### Screening crystals that contain tin by volume per atom

We search 14 crystals that contain tin for one with a volume per atom of 25.2 Å³, within 0.5 Å³. One candidate at a time is calculated with r2SCAN+rVV10 in VASP 6.6.1. The following table shows each candidate with its known mean atomic mass.

| candidate | structure | mean atomic mass (u) |
|---|---|---|
| HgSnSe2 | P-6m2 | 119.3 |
| Sn2TeSeS2 | P3m1 | 84.7 |
| Si3Ge4Sn | P-43m | 61.7 |
| NaSn2As2 | R-3m | 82.1 |
| Mn3Sn | Cu3Au type | 70.9 |
| GeSn3Se4 | Pm | 93.1 |
| Sn2SeS3 | Pm | 68.8 |
| SnSb | rock salt | 120.2 |
| Si2SnO6 | C2 | 30.1 |
| MgGeSn4O6 | Pmm2 | 55.6 |
| Sn4Te2Se3S2O | Pm | 87.3 |
| SiGe2Sn | P-4m2 | 73.0 |
| GeSnC | P-3m1 | 67.8 |
| GeSnTeS | R3m | 87.8 |

For crystals that contain tin, earlier results give a useful rule: when the mean atomic mass is higher, the volume per atom is mostly larger too. The choice below follows this rule.

1. Starting with Si2SnO6, we obtain 13.6 Å³.
2. The value is short of the target, so a crystal with a higher mean atomic mass comes next. For NaSn2As2, with 82.1 u, the result is 25.4 Å³.

This matches the target of 25.2 Å³ within the tolerance, so this crystal is the one we are looking for.